The search covers 10 crystals of space group R-3m. Its aim is a shortest interatomic distance of 2.52 Å, within 0.02 Å. Each step is one calculation with PBEsol in the unnamed code.

The following table lists each candidate with its mean atomic mass.

| candidate | mean atomic mass (u) |
|---|---|
| B6P | 13.69 |
| As | 74.92 |
| YZnPO | 50.31 |
| P | 30.97 |
| NaYS2 | 44.00 |
| Ni3Sn2S2 | 68.23 |
| CoCuTe2 | 94.42 |
| NbZn3Ga3 | 71.17 |
| Lu | 174.97 |
| CaSi2 | 32.08 |

The choice of candidate follows a rule for crystals of space group R-3m. In earlier results, a higher mean atomic mass mostly came with a larger shortest interatomic distance.

The search starts with YZnPO. The result is 2.24 Å. The value is too low. The search moves to a higher mean atomic mass. For As, with 74.92 u, the result is 2.52 Å. With this result the search is complete after two runs. This crystal is the answer.